To identify which of 9 crystals that contain tin has a minimum direct gap of 1.45 eV within 0.06 eV, we compute the minimum direct gap of individual candidates sequentially with PBEsol in VASP.

The mean nearest-neighbour distance of each candidate, known from earlier calculations, is listed below.

| candidate | mean nearest-neighbour distance (Å) |
|---|---|
| ZrPtSn (half-Heusler) | 2.7438 |
| Cs2Sn2Br3Cl3 (Pmm2) | 2.9909 |
| ZrSnO4 (P-4m2) | 2.0467 |
| HfSnO4 (P4/mmm) | 2.1870 |
| Ge2SnCO8 (Cmm2) | 1.6615 |
| SnSiO4 (C222_1) | 1.6876 |
| CsLuSn2O6 (I-42m) | 2.1847 |
| HfSn3O8 (P-4m2) | 2.0371 |
| SrZrTiSnO6 (F-43m) | 2.1362 |

As earlier results for crystals that contain tin show, candidates whose mean nearest-neighbour distance is larger usually have a minimum direct gap that is smaller. The search is steered by this trend.

1. For the first candidate, Cs2Sn2Br3Cl3, the calculation yields 0.39 eV.
2. The result being too low, the search proceeds to HfSnO4, whose mean nearest-neighbour distance of 2.1870 Å is smaller. It returns 0.88 eV.
3. The value lies below the target. The next candidate, HfSn3O8, has a smaller mean nearest-neighbour distance of 2.0371 Å and gives 1.42 eV.

Accordingly, this is the crystal in question, and the search ends here.